**Choosing from crystals of space group R-3 on the basis of formation energy**

The 14 crystals of space group R-3 considered here are calculated one at a time with PBE in VASP, until one gives a formation energy of -1.1420 eV/atom within 0.0800 eV/atom.

For all candidates the mean atomic mass is available in advance:

| candidate | mean atomic mass (u) |
|---|---|
| La2ZnSnO6 | 55.8 |
| Cs2SnH6O6 | 32.4 |
| FeCoO3 | 32.6 |
| NaBiO3 | 56.0 |
| SmFe6Se8 | 74.5 |
| Li2TaNbO6 | 38.4 |
| Y12Cr6In | 78.6 |
| Li8WO6 | 22.4 |
| MgGeO3 | 29.0 |
| Tm3Al5Co | 77.8 |
| Mo6PbS8 | 69.3 |
| Sr2YRuO6 | 46.1 |
| CdCoC2O6 | 29.1 |
| TiMnO3 | 30.2 |

Among crystals of space group R-3, a higher mean atomic mass has mostly gone with a higher formation energy in earlier results, and the choice is guided by this.

The search begins with Li2TaNbO6, which gives -2.6530 eV/atom. The value lies below the target, so Mo6PbS8, whose mean atomic mass of 69.3 u is higher, is calculated next, giving -0.6827 eV/atom. Linear estimation from the last two results points to a mean atomic mass near 62.1 u. NaBiO3, whose mean atomic mass is 56.0 u, is the closest left, and it gives -1.1785 eV/atom. With the target of -1.1420 eV/atom met within the tolerance, the search ends here, after three runs, with this crystal.